Finding the strain along [0001] under uniaxial stress at which TaMo2N3 (P-6m2) reaches a target transverse strain

Calculations with PET-OMat-S in UPET are used to find the strain along [0001] under uniaxial stress that brings the transverse strain of TaMo2N3 (P-6m2) to -0.3 %, within 0.1 %. Calculations can be done at -2, -1, +1 and +2 % and at no other setting.

A first calculation at -1 % yields 0.3 %. It is known that a crystal that is stretched in one direction usually shrinks across it. With the current value too high, the search continues at +2 %, which yields -0.6 %. By a linear estimate from the last two runs, the target lies at about +1.0 %. The next run is at +1 %, the nearest available setting, and gives -0.3 %. This agrees with -0.3 % to within the tolerance, and the search is complete.